The goal is a volume per atom of 16.85 Å³ for InPt3 (Cu3Au type), within 0.02 Å³. We look for the biaxial strain in the (111) plane that gives it. The runs use SevenNet-l3i5 in SevenNet. There are runs at -1.6, -0.8, 0, +0.8 and +1.6 %. Those are the only settings we can use.

At 0 %, the first run gives 16.66 Å³. Right now we are too low. From physics, stretching a crystal usually gives it more volume. So the next run should use +0.8 %. That run gives 16.78 Å³.

Use the last two points for a linear estimate. That gives about +1.27 %. The available setting nearest to it is +1.6 %, with 16.90 Å³. The search ends without a match. The results for +0.8 % and +1.6 % lie on either side of 16.85 Å³. These settings are neighbours, and neither is within the tolerance. +1.6 % is closest, with 16.90 Å³. Between them, a straight line crosses the target at about +1.27 %.